Which of 11 films with (11-20) faces has a surface energy of 2.369 J/m², within 0.100 J/m²? The surface energy is calculated for one candidate at a time with PBE in Quantum ESPRESSO 7.5.

Earlier calculations give the following mean nearest-neighbour distances for the candidates.

```
candidate	crystal structure	film	mean nearest-neighbour distance (Å)
MgCdTe2(11-20)	P3m1	7.0 Å	2.782
Ti2CN(11-20)	R-3m	7.6 Å	2.060
NbSiC2(11-20)	R3m	6.4 Å	1.896
Cd2AsCl(11-20)	P3m1	4.5 Å	2.564
Ga3SbAsP(11-20)	P3m1	6.2 Å	2.461
MgZnCdO3(11-20)	P3m1	9.4 Å	2.038
ZrRuN2(11-20)	R-3m	5.0 Å	2.139
ZnCd2Te3(11-20)	P3m1	6.9 Å	2.733
K2NaCl3(11-20)	P-3m1	6.5 Å	2.947
Rh(11-20)	hcp	6.8 Å	2.620
MoP(11-20)	WC type	6.5 Å	2.412
```

For films with (11-20) faces, earlier results indicate that the surface energy mostly falls as the mean nearest-neighbour distance rises: a larger mean nearest-neighbour distance usually means a lower surface energy. This informs the selection.

ZnCd2Te3(11-20) is taken first and gives 0.212 J/m². To raise the result, Ti2CN(11-20), with a smaller mean nearest-neighbour distance of 2.060 Å, is calculated next: 3.107 J/m². A straight line through the last two results puts the target at a mean nearest-neighbour distance of about 2.232 Å. Of those left, ZrRuN2(11-20) comes nearest (2.139 Å) and gives 2.819 J/m². Too high, so the search turns to a larger mean nearest-neighbour distance, choosing MoP(11-20) (2.412 Å), which gives 2.316 J/m². This meets the target of 2.369 J/m² within the tolerance, so the crystal is the one looked for.